The task is to find the pressure that brings the volume per atom of K2AlAuI6 (P4/mmm) to 33.09 Å³, within 0.30 Å³, with PBE calculations in GPAW. Runs could be performed at 0, 2, 4 and 6 GPa and at no other settings.

The first run, at 4 GPa, gives 34.45 Å³. Since pressure lowers the volume per atom and the present value is too high, 6 GPa is the natural next setting. It yields 32.95 Å³.

This lies within the tolerance, and the search ends after two runs. An interpolation between the runs places exactly 33.09 Å³ at about 5.81 GPa.